**Finding the strain along [001] under uniaxial stress that gives LuSc2N3 (Immm) a chosen volume per atom**

Calculations with MACE-MPA-0 in MACE are used to find the strain along [001] under uniaxial stress at which the volume per atom of LuSc2N3 (Immm) comes to 12.332 Å³, within 0.010 Å³. Only the settings 0, +0.8, +1.6 and +2.4 % are available for runs.

At +2.4 %, the first run yields 12.369 Å³.

It is known that stretching a crystal usually gives it more volume. As the value obtained so far is too high, the search moves to +0.8 %, and the result there is 12.243 Å³.

Following a straight line through the last two runs, the target lies near +1.93 %. The next run uses +1.6 %, the nearest setting, and gives 12.306 Å³.

The search ends without a match. The target, 12.332 Å³, lies between the results of the neighbouring settings +1.6 % and +2.4 %, and both miss it by more than the tolerance. The nearest is +1.6 % at 12.306 Å³, and linear interpolation places the target near +1.93 %.

The following table records each of these runs in sequence, from the first to the last.

```
strain (%),volume per atom (Å³)
2.4,12.369
0.8,12.243
1.6,12.306
```